The question was which of 13 crystals that contain mercury has a bulk modulus of 60.2 GPa, within 0.9 GPa. The bulk modulus had to be calculated with PET-MAD-S 1.6 in UPET 0.3.1 for one candidate at a time.

Earlier calculations provide the mean nearest-neighbour distance for all of the candidates, which I list here.

```
candidate,structure,mean nearest-neighbour distance (Å)
Hg4Te2SeS,P3m1,2.697
Hg4SeS3,P-43m,2.589
K6HgTe4,P6_3mc,3.222
Zn2Hg2SeS3,Pmm2,2.422
MgZn3HgTe5,R3m,2.677
Zn2Cd2HgSe5,P3m1,2.552
Cs2CdHgF6,Fm-3m,2.428
Hg4TeSe3,Pmm2,2.707
Hg4Te3Se,I-42m,2.758
Cu2HgSiSe2S2,Fmm2,2.283
Zn3HgTe3Se,Cm,2.594
Cd3Hg2SeS4,R3m,2.566
Zn2CdHg3S6,P3m1,2.443
```

In earlier results for crystals that contain mercury, the mean nearest-neighbour distances and bulk moduli mostly move in opposite directions, a larger mean nearest-neighbour distance going with a lower bulk modulus. I used this when choosing among the candidates. Starting with Zn3HgTe3Se, I obtained a bulk modulus of 46.8 GPa. The result being too low, the next candidate was Zn2Hg2SeS3, which has a smaller mean nearest-neighbour distance (2.422 Å). It gave 61.5 GPa. From a linear estimate through the last two results, a mean nearest-neighbour distance of about 2.437 Å would be needed. The nearest candidate left was Zn2CdHg3S6, at 2.443 Å, giving 60.8 GPa. That result identifies the crystal I was looking for, and no further candidates were examined.